The task is to find the biaxial strain in the (110) plane at which Cr3P (I-42m) has a mean nearest-neighbour distance of 2.2859 Å, to within 0.0020 Å. I use PBE in VASP for the runs. The workflow only runs at a fixed set of settings, so I can choose among -3, -2, -1 and 0 % and no other values.

Starting at 0 %, I get 2.2961 Å. So far the result has been too high. Stretching a crystal usually moves its atoms apart, which is why I chose −2 % for the next run. The result was 2.2767 Å.

A straight line through the last two runs reaches the target at about −1.1 %. The nearest available setting is −1 %, which gives 2.2868 Å. That is within the tolerance, so the search stops here.